It is asked at which biaxial strain in the (010) plane the band gap of SiGeP2O (P2_1) reaches 1.35 eV, within 0.01 eV. The question is answered by calculations with BLYP in SIESTA. The crystal structures had been relaxed beforehand with r2SCAN. The settings open to calculation are restricted to 0, +0.5, +1 and +1.5 %.

A value of 1.41 eV results from the first run, at +1.5 %. The first run was made at the outermost setting available, and the value it gave lies above the target. Only settings on one side therefore remain, and the next run is made at +1 %, which gives 1.39 eV. A straight line drawn through the last two points meets the target at about 0.00 %. The next run is carried out at the nearest available setting, 0 %, with the result 1.31 eV. If the last two runs are joined by a straight line, the target is reached at about +0.50 %. The nearest setting that can be used is +0.5 %, where the value is 1.35 eV. Since this falls within the tolerance, the search is complete, four runs having been made.